I wanted to find the strain along [110] under uniaxial stress at which CuBSe2 (I-42d) has a transverse strain of 0.8 % (tolerance 0.1 %), so I ran the unnamed code with r2SCAN at several settings. Of all the settings, only -3, -1.5, +1.5 and +3 % are open to me for runs.

At +1.5 %, the first result was -0.4 %. The value so far was too low. Since a crystal that is stretched in one direction usually shrinks across it, I knew which side to go to, and the next run at -1.5 % gave 0.4 %. A straight line through the last two runs reaches the target at about -3.0 %. The nearest setting I could use was -3 %, and it gave 0.8 %. That does it: -3 %, with a value of 0.8 %, found in three runs.